# Screening crystals that contain aluminium for a target minimum direct gap

Among 9 crystals that contain aluminium, we look for one with a minimum direct gap of 2.730 eV within 0.080 eV, calculating candidates one at a time with HSE06@PBE in GPAW 26.7.0. All crystal structures were relaxed beforehand with PBE.

Each candidate's mean atomic mass, already known, is listed in the table.

| candidate | mean atomic mass (u) |
|---|---|
| Al5InN6 (Cm) | 27.81 |
| LiAlO2 (P6_3/mmc) | 16.48 |
| Y3Al3Ga2N8 (P3m1) | 37.45 |
| Al2B3Sb5 (C2) | 69.52 |
| Y3AlN4 (P-43m) | 43.72 |
| Al3InAs2P2 (Pmm2) | 50.94 |
| Ba2NbAlO6 (P4/mmm) | 49.05 |
| Al4In4SbAs7 (Pm) | 75.84 |
| Li2AlAgN2 (Pmn2_1) | 29.46 |

Previous results for crystals that contain aluminium link a higher mean atomic mass mostly to a smaller minimum direct gap, and the choice is based on this. The first candidate, Al2B3Sb5, gives 1.837 eV. The value falls short of the target, so Ba2NbAlO6, with a lower mean atomic mass of 49.05 u, comes next and gives 2.756 eV. It is thus the crystal sought, identified after two runs.